## Tuning the volume per atom of Si6Ge9Sn (P3m1) by adjusting the biaxial strain in the (0001) plane

For Si6Ge9Sn (P3m1), the aim is a volume per atom of 23.13 Å³ within 0.04 Å³. The biaxial strain in the (0001) plane is varied, and each setting is calculated with CHGNet 0.3.0 in the chgnet package. We were able to run the calculations at -2.4, -1.2, 0, +1.2 and +2.4 %, and at no other settings.

The first run, at +1.2 %, gives 23.33 Å³.

Because stretching a crystal usually gives it more volume, a result that is too high tells us which side of the range to try next. We therefore choose -1.2 % and obtain 22.93 Å³.

From a straight line through the latest two values, the target falls at roughly 0.0 %. Running the nearest setting, 0 %, gives 23.12 Å³.

The result is close enough to the target of 23.13 Å³, and the search stops after three runs.